**Biaxial strain in the (001) plane as a control parameter for the density of ZrC (rock salt)**

For ZrC (rock salt), the biaxial strain in the (001) plane required to bring the density to 6.331 g/cm³, within 0.010 g/cm³, was established by a series of r2SCAN calculations with the unnamed code. The available settings are restricted to 0, +0.75, +1.5 and +2.25 %.

A first run at 0 % gave 6.557 g/cm³. The value obtained so far was too high. Since stretching a crystal usually lowers its density, the search moved to +0.75 %, which gave 6.482 g/cm³. A straight line through the last two runs reaches the target at about +2.26 %. The nearest available setting, +2.25 %, gave 6.335 g/cm³. This result agrees with the target within the tolerance, so that no further runs were required.